At which biaxial strain in the (0001) plane does the mean nearest-neighbour distance of GaIn3O6 (R3) come to 2.085 Å, within 0.002 Å? Calculations with PBE in the unnamed code answer this. Only the settings -1.2, 0, +1.2 and +2.4 % can be run.

The first run, at 0 %, gives 2.074 Å.

The current value is too low. Since stretching a crystal usually moves its atoms apart, the next run uses +1.2 %. It gives 2.086 Å. This is within tolerance of the target, and the search ends.